We seek the pressure at which MnHgSeS (P3m1) has a volume per atom of 24.63 Å³, within 0.04 Å³. The calculations use PBEsol in VASP. The search is limited to the settings 0, 0.5, 1 and 2 GPa.

A run at 0 GPa comes first. It returns 24.95 Å³. The value so far is too high. We know that pressure lowers the volume per atom. The next setting is therefore 0.5 GPa. It gives 24.74 Å³.

Right direction, too small a step. The next run goes further, to 2 GPa. It returns 24.15 Å³. A straight line through the last two runs reaches the target at about 0.78 GPa. The nearest available setting is 1 GPa. It gives 24.54 Å³. The search ends without a match. Neighbouring settings 0.5 GPa and 1 GPa bracket the target 24.63 Å³. Both results lie outside the tolerance. Setting 1 GPa comes closest, with 24.54 Å³. Interpolating between the two gives about 0.77 GPa.